## Picking a crystal by minimum optical phonon frequency from among crystals of space group P6_3mc that contain selenium

Which of these 8 crystals of space group P6_3mc that contain selenium has a minimum optical phonon frequency of 37.53 cm⁻¹? We accept anything within 0.90 cm⁻¹ and check candidates one by one with SevenNet-l3i5 calculations in SevenNet 0.13.0.

Each candidate's volume per atom is already known from earlier calculations, and the table collects them:

| candidate | volume per atom (Å³) |
|---|---|
| Cd3Te2Se | 34.308 |
| Zn3Te2Se | 27.699 |
| Hg2SeS | 28.973 |
| Mg2SeS | 24.992 |
| Mg3Te2Se | 31.824 |
| Zn2SeS | 21.946 |
| MgZnSe2 | 25.384 |
| ZnSe | 23.684 |

For crystals of space group P6_3mc that contain selenium, earlier results suggest that a larger volume per atom mostly goes with a lower minimum optical phonon frequency. That tells us which candidate to try. Our first choice is MgZnSe2, and we get 34.93 cm⁻¹. With the value below the target, ZnSe is tried next for its smaller volume per atom of 23.684 Å³. The result is 37.93 cm⁻¹. This result is close enough to 37.53 cm⁻¹, which makes it the crystal we were after.